The aim was to find, among 11 crystals that contain scandium, a crystal with an elastic constant C12 of 70.9 GPa within 3.0 GPa. Calculations used PBE in the unnamed plane-wave code, one candidate after another. Earlier calculations provide the formation energy for all candidates. The table lists them.

```
candidate                  formation energy (eV/atom)
ScAlBi2O6 (R3)                                -2.0551
Sc2Al3InN6 (P3m1)                             -1.1100
MgScTlAg (F-43m)                              -0.2505
YSc4N5 (I4/mmm)                               -1.8112
ScAl3O6 (R3)                                  -3.0713
Sc2AlN3 (R3)                                  -1.5284
ScAlO3 (cubic perovskite)                     -2.8230
Sc3Ru2 (P6_3/m)                               -0.2776
La2ScAlO6 (R3)                                -3.1546
ScHF (half-Heusler)                           -1.7942
YSc4N5 (R-3m)                                 -1.8238
```

The choice of candidates followed a trend from earlier results for crystals that contain scandium. In these, the elastic constant C12 mostly falls as the formation energy rises.

1. The first candidate is ScAlO3. Its elastic constant C12 is 109.9 GPa.
2. To lower the result, we chose ScHF, whose formation energy is higher (-1.7942 eV/atom). This gives 71.9 GPa.

The result is within the tolerance, so the search ends with this crystal after two runs.